**BeSiN2 (I-42d): search over strain along [001] under uniaxial stress for a target birefringence**

The question was at which strain along [001] under uniaxial stress the birefringence of BeSiN2 (I-42d) came to 0.006, within 0.001. This was answered by PBEsol calculations in VASP. Only the settings -1.6, -0.8, 0, +0.8 and +1.6 % were available for runs.

Run 1 was made at 0 % and gave 0.009. Too high. With only one point the direction was not known, so a second run followed at +0.8 %, giving 0.013.

From a straight line through the last two points, the target lay at about -0.60 %. At -0.8 %, the nearest available setting, the result was 0.006. This result was close enough to the target of 0.006, within the tolerance, and the search was finished.